In this example we want to find the number of layers at which the ionisation energy of MoTe2 (P6_3/mmc) comes to 5.356 eV, within 0.007 eV. We answer this with calculations using PBE0@PBE in GPAW. The structures used here were not relaxed with the same method but had been relaxed beforehand with rVV10. Only 1, 2, 3 and 4 layers are available as settings for the runs, and any answer must be chosen from among them.

The first run is made at 4 layers and gives a value of 5.216 eV.

Since the first run sat at the edge of the available settings and its value was too low, all remaining candidates lie on one side. Of these, 2 layers comes next, and it gives 5.314 eV.

The last step went in the right direction but not far enough, so we continue further to 1 layer. This gives 5.358 eV.

With 5.358 eV at 1 layer, we have reached the target of 5.356 eV. The search took three runs.